Which share of Cd replaced by Mg gives CdI2 (single layer) the wanted lattice parameter a

At which share of Cd replaced by Mg does CdI2 (single layer) have a lattice parameter a of 4.1739 Å, within 0.0050 Å? The calculations below, done with PET-OMAD-S in UPET, answer this. Settings other than 0, 25, 50, 75 and 100 % cannot be run.

The first setting is 25 %. The result is 4.1972 Å. That is too high, and one run does not show which way to go, so the second run is at 0 %. It gives 4.2211 Å. The linear estimate from the last two runs is about 49 %. The closest setting available is 50 %, giving 4.1718 Å. That is close enough to 4.1739 Å, so no further runs are needed.